Screening crystals that contain tin for a wanted density

For a set of 10 crystals that contain tin, the task is to find one with a density of 5.6 g/cm³, within 0.2 g/cm³. Candidates are calculated one by one with r2SCAN+SOC in the unnamed code. The mean atomic mass is already known for each candidate and is listed in the table below.

```
candidate,structure,mean atomic mass (u)
Si5SnC6,P3m1,27.6
Si2SnPb5,P3m1,151.4
Ti3Sn,P6_3/mmc,65.6
AgAuPdSn2,P3m1,129.7
AuSn,NiAs type,157.8
Ni3Sn,P6_3/mmc,73.7
TaSn2,I4/mcm,139.5
InAg6Sn,P-6m2,110.1
Al3Cu2Sn,Fmm2,54.5
In7Au4Sn,P-43m,142.5
```

Earlier results for crystals that contain tin show that those with a higher mean atomic mass mostly have a higher density. This was used to guide the choice of the next candidate.

Starting with Si2SnPb5, the calculated density is 7.2 g/cm³. The result is above the target, so we choose a crystal with a lower mean atomic mass, namely AgAuPdSn2 (129.7 u). It gives 10.5 g/cm³. The result for AgAuPdSn2 moved away from the target, against the rule of thumb, so the mean atomic mass is not all that counts. The search continues. Since the value is too high, the next candidate is Si5SnC6, with a lower mean atomic mass of 27.6 u. Its result is 4.1 g/cm³. A straight line through the last two results suggests a mean atomic mass near 51.5 u. Of those remaining, Al3Cu2Sn (54.5 u) is closest, and it gives 5.7 g/cm³. This is within the tolerance, and the search ended after four runs with this crystal.